The task is to determine the share of As replaced by P at which the lattice parameter c of AlAsO4 (P3_121) reaches 11.40 Å, within 0.02 Å. This is addressed by calculations with MACE-MPA-0 in MACE 0.3.16. Only the following settings can be evaluated: 0, 33.3, 66.7 and 100 %.

The search begins at 33.3 %, which gives 11.37 Å. Since the result falls short of the target and the direction is not yet known, a further run is made at 0 %, giving 11.46 Å. The target of 11.40 Å lies between the results for the neighbouring settings 0 % and 33.3 %, but neither result is within the tolerance. The closest is 33.3 %, with 11.37 Å. A straight line between the two results reaches the target at about 22 %.